Among 12 crystals of space group P3m1 that contain nitrogen, the one with a band gap of 4.066 eV, within 0.200 eV, was sought. The band gap was calculated for one candidate at a time with rSCAN in GPAW. Prior to these calculations, the structures were relaxed with r2SCAN.

The mean atomic mass of each candidate is already known and is listed below.

| candidate | mean atomic mass (u) |
|---|---|
| Al2GaP2N | 33.3 |
| GaIn5N6 | 60.7 |
| Al5GaN6 | 24.1 |
| Y2AlInN4 | 47.0 |
| Al3GaB2N6 | 21.4 |
| Al3In3As2N4 | 52.6 |
| Al2GaInN4 | 36.8 |
| Al3In3Sb2N4 | 60.4 |
| AlGa4InN6 | 42.1 |
| GaInAsN | 68.4 |
| Sc2AlInN4 | 36.0 |
| Al2PN | 24.7 |

Earlier results for crystals of space group P3m1 that contain nitrogen show that those with a higher mean atomic mass mostly have a smaller band gap. This relation was used to guide the choice of candidates.

The first candidate is Sc2AlInN4, whose band gap was calculated as 2.096 eV. A crystal with a lower mean atomic mass was needed after this low value, and Al3GaB2N6, at 21.4 u, was calculated, giving 4.105 eV. With this, the sought crystal was found after two runs in total.